A step-by-step search among films that contain barium for a target electron affinity

We have 9 films that contain barium. We want one with an electron affinity of 1.79 eV, give or take 0.09 eV. Each candidate is calculated separately with PBEsol in GPAW.

Here is a table of the band gap for all candidates. The values come from earlier calculations.

| candidate | crystal structure | film | band gap (eV) |
|---|---|---|---|
| BaZrS3(001) | Pnma | 10.4 Å | 0.9 |
| BaCd2Sb2(10-11) | P-3m1 | 3.7 Å | 0.7 |
| BaAlSiH(11-20) | P3m1 | 8.6 Å | 0.5 |
| Ba2PtH6(110) | Cmce | 10.9 Å | 2.0 |
| BaSr4O5(010) | Immm | 10.4 Å | 2.5 |
| BaZn2As2(101) | – | 12 Å, As at the surface | 0.3 |
| BaTiSe3(11-20) | P3m1 | 4.5 Å | 1.6 |
| Ba2PbSe3(001) | – | 9 Å, Ba at the surface | 1.2 |
| BaCa2S3(11-20) | P-3m1 | 4.1 Å | 2.9 |

We can use earlier results for films that contain barium. In these, a larger band gap usually comes with a smaller electron affinity. So the band gap helps us choose.

1. We start with Ba2PbSe3(001). The calculation gives 2.55 eV.
2. This result is too high. So we pick a crystal with a larger band gap. We choose BaTiSe3(11-20), whose band gap is 1.6 eV. It gives 3.42 eV.
3. Here the rule of thumb fails. BaTiSe3(11-20) moved us away from the target. The band gap does not explain everything. We continue. Since the result exceeds the target, we turn to a larger band gap and take BaCa2S3(11-20), with 2.9 eV, which gives 1.81 eV.

This crystal fits. The search is over.